To find which of 15 crystals that contain sodium reaches a band gap of 3.06 eV (within 0.10 eV), I calculated candidates one after the other using mBJ in VASP. These calculations start from structures that had already been relaxed with PBEsol. Below is the mean atomic mass of each candidate, which was known beforehand.

| candidate | mean atomic mass (u) |
|---|---|
| Na2TaNbO6 (R3) | 41.58 |
| NaV2HO6 (R3) | 22.19 |
| NaAgH2O2 (P2_12_12) | 27.48 |
| NaTi2BiO6 (R3) | 42.37 |
| NaNb2AgO6 (R3) | 41.27 |
| NaLiAs2Se4 (Cm) | 61.96 |
| Na7LiO4 (C2/m) | 19.32 |
| NaSn2BiO6 (R3) | 56.54 |
| Na2Zn2SeC (P4mm) | 44.62 |
| NaCoO2 (R-3m) | 28.48 |
| Na3LiO2 (Pn-3m) | 17.98 |
| NaRhO2 (R-3m) | 39.47 |
| NaInO2 (R-3m) | 42.45 |
| Na2ScH4ClO4 (P4/nmm) | 16.20 |
| Na2NbBiO6 (R-3) | 44.39 |

To choose, I relied on what earlier results show for crystals that contain sodium: where the mean atomic mass is higher, the band gap is mostly smaller.

Starting with NaAgH2O2, I got a band gap of 2.48 eV. Since the result was too low, I moved to a crystal with a lower mean atomic mass, NaV2HO6 (22.19 u), and got 3.12 eV. That matches the target of 3.06 eV, so the search among the crystals ended here after two runs.